We search 10 crystals that contain barium for a formation energy of −0.944 eV/atom, within 0.100 eV/atom. One candidate is calculated at a time, with LDA in GPAW 26.7.0.

Earlier calculations give the volume per atom of every candidate. The values are listed below.

```
candidate	structure	volume per atom (Å³)
BaNbSO2	P4/mmm	16.14
Ba2TaAlO6	P4/mmm	12.43
BaHg2P2	P-3m1	24.33
BaAlGeH	P3m1	20.21
Ba2SbPS6	Fm-3m	22.33
BaMg2P2	P-3m1	23.91
BaCuTeF	P4/nmm	21.33
BaCaZr2O6	P4/mmm	13.72
Ba2TaFeO6	P4/mmm	12.62
BaFe2As2	I4/mmm	18.46
```

Among crystals that contain barium, a larger volume per atom mostly goes with a higher formation energy. Earlier results show this, and the search uses it.

1. Candidate 1 is BaCuTeF, with a result of −2.016 eV/atom.
2. The result is below the target. Next is BaHg2P2, whose volume per atom is larger, at 24.33 Å³. It gives −0.474 eV/atom.
3. The last two results give a linear estimate: a volume per atom of about 23.42 Å³. Of the candidates left, BaMg2P2 is closest, at 23.91 Å³. It gives −0.980 eV/atom.

The search is complete. This is the crystal it was looking for.